I looked for the pressure at which the lattice parameter c of YScAl2O6 (P-3m1) hits 11.45 Å (tolerance 0.01 Å), using MACE-MPA-0 in MACE. Runs are only available at 0, 2.5, 5 and 10 GPa.

The first run, at 0 GPa, gives 11.55 Å. Pressure usually shortens the lattice parameters. With the current value too high, that points to 5 GPa, and the run there gives 11.45 Å. That meets the target of 11.45 Å within the tolerance, so no further runs are needed.